Calculations with r2SCAN+SOC in the unnamed code are used to identify which of 11 crystals that contain copper has a mean nearest-neighbour distance of 2.5094 Å, to within 0.0090 Å. They are done one candidate at a time. Each candidate's mean atomic mass is available beforehand and is shown in the table.

```
candidate  structure  mean atomic mass (u)
CuAuSn        I4/mmm                126.41
La2CuAu       P4/mmm                134.58
Al2Cu         I4/mcm                 39.17
CuAg5Sn6         R-3                109.60
Ga2CuIr       P4/mmm                 98.80
CuSbS2          R-3m                 62.36
BaNiCu2          R3m                 80.78
InCu5            R32                 72.09
AlCu3          Fm-3m                 54.41
SrCuTeF       P4/nmm                 74.44
TlCuSe2        I-42d                106.47
```

For crystals that contain copper, earlier results indicate that a higher mean atomic mass mostly goes with a larger mean nearest-neighbour distance, and the choice of candidates is guided by this.

1. The calculation for SrCuTeF, the first candidate, yields 2.5832 Å.
2. The result exceeds the target. The next candidate therefore has a lower mean atomic mass: AlCu3 (54.41 u), which gives 2.5038 Å.

The result falls within the tolerance, and the search among the crystals stops here after two runs.